Among 10 crystals of space group Fm-3m that contain oxygen, one with a Young's modulus of 119.58 GPa, within 2.00 GPa, is sought. Calculations use PBE in GPAW, for one candidate at a time. The table below gives the mean nearest-neighbour distance of every candidate. These values come from earlier calculations.

| candidate | mean nearest-neighbour distance (Å) |
|---|---|
| Cs2TaNbO6 | 2.2425 |
| CaNb2O6 | 2.0667 |
| Ba2TiSnO6 | 2.1908 |
| Sr2ZrTiO6 | 2.1611 |
| Ca6SiCO2 | 2.5129 |
| Ba2YNbO6 | 2.2304 |
| BaSrZr2O6 | 2.2715 |
| CaSb2O6 | 2.0530 |
| Ba2TiNbO6 | 2.2070 |
| SrTi2SnO6 | 2.1359 |

Earlier work on crystals of space group Fm-3m that contain oxygen shows a trend. A larger mean nearest-neighbour distance mostly comes with a lower Young's modulus. The next candidate is chosen with this in mind.

For Ba2TiSnO6, the first candidate, the Young's modulus is 237.00 GPa.

Too high. The next candidate should have a larger mean nearest-neighbour distance. Ca6SiCO2, at 2.5129 Å, gives 119.33 GPa.

This is the crystal that was looked for. The search took two runs.